## Identifying a crystal with a target elastic constant C33 among crystals of four elements

The task was to identify which of 11 crystals of four elements has an elastic constant C33 of 287.6 GPa within 10.0 GPa. The elastic constant C33 was computed successively for individual candidates with PBE in the unnamed code.

Values of the mean nearest-neighbour distance from earlier calculations are collected for all candidates in the following table.

```
candidate           mean nearest-neighbour distance (Å)
La2YAl3O9 (P4/mmm)                                 2.04
Sr2SnBiP2 (P4mm)                                   2.71
ZnPbSeS (R3m)                                      2.50
Mg2GeSnO6 (R3)                                     1.98
Li2TaSbO6 (R3)                                     1.98
Li2TaSbO6 (R-3)                                    1.98
CaCdPF (P4/nmm)                                    2.55
SrCaSn2O6 (P4/mmm)                                 2.21
ZnCdSeS (P3m1)                                     2.48
Na2TaNbO6 (P4/m)                                   2.10
Mg2PbSe2S (P-3m1)                                  2.79
```

For crystals of four elements, earlier results indicate that the elastic constant C33 is mostly lower where the mean nearest-neighbour distance is larger. The search made use of this relation.

We began with La2YAl3O9, for which the elastic constant C33 is 336.4 GPa. With the value above the target, the search moved to SrCaSn2O6, a crystal with a larger mean nearest-neighbour distance (2.21 Å), which gives 284.9 GPa. As this value matches the target within the tolerance, the search ends with this crystal, after two runs in total.